## Adjustment of biaxial strain in the (001) plane to reach a chosen density for LaTiSi2 (Pmn2_1)

Calculations with PBE in VASP serve to establish the biaxial strain in the (001) plane at which LaTiSi2 (Pmn2_1) attains a density of 5.05 g/cm³, within 0.01 g/cm³. The available runs are restricted to the settings -0.5, 0, +0.5 and +1 %.

Starting at -0.5 %, the calculation returns 5.12 g/cm³. The last value was too high. Because stretching a crystal usually lowers its density, the search continued at +0.5 %, where the value is 5.05 g/cm³. The result agrees with the target of 5.05 g/cm³ within the tolerance, so no further run is needed.